Setting pressure to obtain a target density for VHI (P6_3/mmc)

This search looked for the pressure that brought the density of VHI (P6_3/mmc) to 4.429 g/cm³, with a tolerance of 0.040 g/cm³, using PBE in VASP 6.6.1. Calculations could be carried out only at 0, 2, 4 and 8 GPa.

The first run, at 0 GPa, gave 4.184 g/cm³.
The run left the value too low. As pressure raises the density, the setting was moved to 4 GPa, and the result was 4.592 g/cm³.
From the last two runs, a linear estimate placed the target near 2.4 GPa. The nearest available setting, 2 GPa, gave 4.404 g/cm³.
This value was accepted as within the tolerance, which ended the search.